Using MACE-MPA-0 in MACE, we search for the biaxial strain in the (0001) plane that gives Al2SbAs (R3m) a density of 3.891 g/cm³, within a tolerance of 0.008 g/cm³. In this set of calculations, runs are possible at -1.5, -0.75, 0, +0.75 and +1.5 % and nowhere in between.

Our first calculation is at -1.5 %, and it gives 4.028 g/cm³. The current value is too high. From physics, stretching a crystal usually lowers its density, so the search moves on to -0.75 %. The result is 3.988 g/cm³. From a linear estimate, the target should lie near +1.07 %. The closest setting available is +0.75 %, giving 3.909 g/cm³. Right direction, too small a step. Going on to +1.5 % gives 3.869 g/cm³. No setting works here. The settings +0.75 % and +1.5 % are neighbours, and the target 3.891 g/cm³ falls between their results without either being close enough. The best we can do is +0.75 %, at 3.909 g/cm³. Interpolating linearly, the target would be hit at about +1.09 %.